**Reaching a wanted volume per atom in ZnHgS2 (P3m1): a scan of the biaxial strain in the (10-10) plane**

Using PBEsol in GPAW, we search for the biaxial strain in the (10-10) plane that gives ZnHgS2 (P3m1) a volume per atom of 22.310 Å³, within 0.020 Å³. At settings other than -1, -0.5, 0, +0.5 and +1 %, no runs could be done.

The search begins at 0 %, and the result there is 22.198 Å³.
Up to this point the value was too low. It is known that stretching a crystal usually gives it more volume, so the search moved to +0.5 % and obtained 22.298 Å³.
The result lies close enough to 22.310 Å³ to count as a match, and the search stopped here.